Which of 9 crystals of space group P4_2/mnm has a density of 4.18 g/cm³, within 0.20 g/cm³? Candidates are calculated one at a time with vdW-DF-cx in SIESTA. Candidates and their known mean atomic mass:

```
candidate,mean atomic mass (u)
SiO2,20.03
Ga3Os,99.85
N,14.01
GeO2,34.88
ZnO,40.69
Ga3Fe,66.25
HfO2,70.16
TiO2,26.62
Ga3Ru,77.56
```

Among crystals of space group P4_2/mnm, earlier results show that a higher mean atomic mass mostly goes with a higher density. This guides the choice of candidates.

Starting with GeO2, the result is 5.93 g/cm³.

Too high. A candidate with a lower mean atomic mass is next, N (14.01 u), which gives 1.10 g/cm³.

Linear estimate: mean atomic mass of about 27.32 u. Nearest remaining candidate: TiO2 (26.62 u), giving 4.25 g/cm³.

The crystal therefore meets the target 4.18 g/cm³, which completes the search.